Which of the crystals that contain magnesium has the wanted minimum direct gap?

The question here is which of 11 crystals that contain magnesium reaches a minimum direct gap of 7.194 eV, give or take 0.200 eV. We calculated the minimum direct gap one candidate at a time, using GLLB-SC in GPAW. All crystal structures come from an earlier relaxation with PBEsol. For every candidate the mean atomic mass is already known, and we list it here.

```
candidate	structure	mean atomic mass (u)
Mg2Cd4Te3Se3	P3m1	93
Mg4SiGeSn2N8	P1	34
MgO	P4_2/mnm	20
MgZnO2	C2	30
MgZnS2	R3m	38
MgSnO3	R3c	38
MgSnO2	R-3m	44
MgZn5Te6	P3m1	93
MgSnO3	R32	38
MgTiO3	R-3	24
MgV2O6	C2/m	25
```

Among crystals that contain magnesium, earlier results show that a smaller minimum direct gap is mostly found where the mean atomic mass is higher. This guided our choice. The first candidate is Mg4SiGeSn2N8, and its minimum direct gap comes out as 3.539 eV. Since this is too low, the next candidate should have a lower mean atomic mass. We chose MgO (20 u) and got 7.083 eV. That is close enough, so this is the one.